The aim is a lattice parameter c of 18.6646 Å (tolerance 0.0100 Å) for Ti2AlMoC2 (P6_3mc), to be reached by varying the pressure. Calculations use RPBE in VASP. No setting other than 0, 2.5, 5 and 7.5 GPa can be sampled.

The first run, at 2.5 GPa, gives 18.5695 Å. The value obtained so far is too low. It is known that pressure usually shortens the lattice parameters, so the search moves to 0 GPa and obtains 18.6590 Å. This value falls inside the tolerance, which concludes the search.